Our aim was to tune the biaxial strain in the (001) plane until the strain normal to the plane of Sb2S3 (C2/m) came within 0.40 % of 1.75 %. All runs were done in MACE with MACE-MPA-0+D3(BJ). Our choice was restricted to the settings we could actually run, which were -3, -1.5, +1.5 and +3 %.

We started at +1.5 % and got −2.35 %. Since a crystal that is stretched in a plane usually gets thinner across it and our value was too low, it made sense to try −3 % next. That run gave 3.02 %. From a straight line through the last two runs we expect the target at about −1.9 %. The nearest setting is −1.5 %, giving 1.64 %. This is close enough to 1.75 %, and we are done after three runs.